Search over biaxial strain in the (0001) plane for a prescribed minimum direct gap in NaS (P6_3/mmc)

Calculations with PBEsol in VASP were used to find the biaxial strain in the (0001) plane that brings the minimum direct gap of NaS (P6_3/mmc) to 1.350 eV within 0.006 eV. Within this data set, the setting takes the values 0, +1, +2 and +3 % only.

At 0 %, the first calculation yields 1.227 eV. An end setting was used first and its value is too low. Only one side is left to search, and +2 % comes next, with 1.313 eV.

Drawing a straight line through the last two points places the target at about +2.9 %. The run at +3 %, the nearest available setting, gives 1.349 eV. This meets the target within the tolerance, so the search terminates.